The question here is which of 12 films that contain arsenic has an ionisation energy of 5.81 eV, within 0.04 eV. The ionisation energy is calculated with r2SCAN in VASP 6.6.1, one candidate at a time.

From earlier calculations, the mean nearest-neighbour distance of each candidate is already known. Here they are:

```
candidate,crystal structure,film,mean nearest-neighbour distance (Å)
Al4SbAsP2(11-20),R3m,8.1 Å,2.387
In5Sb2As3(100),I-4m2,8.9 Å,2.689
Al2AsP(110),Pmn2_1,10.2 Å,2.349
AlInAs2(11-20),P3m1,6.2 Å,2.485
In3SbAs2(100),I-4m2,8.8 Å,2.666
KAsF6(11-20),R-3,11.1 Å,1.876
In2AsN(100),Pmn2_1,3.9 Å,2.185
Ga4Sb3As(010),Cm,6.4 Å,2.550
Ga3As2P(010),Imm2,17.8 Å,2.387
Al2BAs3(010),Imm2,22.8 Å,2.225
Al2GaSbAs2(100),I-4m2,6.3 Å,2.491
Al2BAsP2(100),Imm2,7.3 Å,2.105
```

Among films that contain arsenic, a larger mean nearest-neighbour distance has mostly gone with a lower ionisation energy in earlier results. That helped decide which candidate to try.

First came In2AsN(100). Its ionisation energy came out at 5.33 eV.

Since the result is below the target, I moved to a smaller mean nearest-neighbour distance and took Al2BAsP2(100) (2.105 Å), which gave 5.80 eV.

That matches the target of 5.81 eV within the tolerance, so this is the crystal I was looking for. It took two runs to find it.